## The minimum direct gap of K2TiHgTe4 (I-42m) as a function of biaxial strain in the (001) plane

Calculations with PBEsol in GPAW are used to answer one question: at which biaxial strain in the (001) plane does K2TiHgTe4 (I-42m) reach a minimum direct gap of 1.042 eV, within 0.010 eV? The crystal structures were relaxed beforehand with PBE, a different method from the one used for these values. Only a fixed set of settings can be run: -4.5, -3, -1.5 and 0 %.

The search begins at 0 %, and this run gives 1.232 eV.

The first setting tried was the outermost one available. The value it produced was too high. Only one direction is left open. The next run uses -3 % and returns 1.044 eV. The result lies within the tolerance, so no further runs are needed.